The goal was to find, among 12 crystals that contain gallium, a crystal with a minimum direct gap of 1.179 eV, give or take 0.090 eV. Candidates were calculated one by one with r2SCAN in VASP. The atomic positions and cells came from an earlier relaxation with PBEsol.

For each candidate, the mean atomic mass was known beforehand:

| candidate | structure | mean atomic mass (u) |
|---|---|---|
| AlGaInP3 | Imm2 | 50.74 |
| Sc6GaInN8 | C2/m | 35.40 |
| AlGa3In2Sb6 | Pmm2 | 99.70 |
| Al2GaInSb4 | Pmm2 | 90.69 |
| AlGaInN3 | P4mm | 42.26 |
| Ga4AsP3 | R3m | 55.84 |
| GaN | zinc blende | 41.87 |
| AlGa3As2N2 | P-4m2 | 51.75 |
| Al2Ga2SnO8 | C2/m | 33.85 |
| YGaN2 | R-3m | 46.66 |
| MgGaSe2I | P2/m | 75.77 |
| Ba2Ga2HgO6 | R-3m | 64.61 |

Earlier results for crystals that contain gallium showed that those with a higher mean atomic mass mostly had a smaller minimum direct gap, and this guided the choice. GaN was calculated first. Its minimum direct gap came to 2.164 eV. Since the value was above the target, Ba2Ga2HgO6 was tried next, with a higher mean atomic mass of 64.61 u. The result was 1.126 eV. That was close enough to 1.179 eV, so this crystal was the one the search had been looking for. It took two runs.